The band gap across crystals of space group Pnma that contain tellurium: locating a target value

We search 8 crystals of space group Pnma that contain tellurium for one with a band gap of 0.63 eV within 0.07 eV, calculating band gap with PBEsol in GPAW for one candidate at a time.

For each candidate, the volume per atom is available from earlier calculations and is given in the table below.

| candidate | volume per atom (Å³) |
|---|---|
| K2Te3 | 36.10 |
| ZrTe | 23.60 |
| Rb2Te | 44.55 |
| KNaTe | 33.03 |
| AlInTe2 | 30.06 |
| Cs2Te | 50.23 |
| BaHfTe3 | 33.02 |
| LiHgTe | 23.35 |

Earlier results for crystals of space group Pnma that contain tellurium show that a larger volume per atom mostly accompanies a larger band gap. This trend guides the choice of candidates.

The first calculation, for Cs2Te, yields 1.82 eV. The next candidate, K2Te3, has a smaller volume per atom of 36.10 Å³, chosen because the last result was too high. Its result is 0.65 eV. This crystal meets the criterion. The search ends after two runs.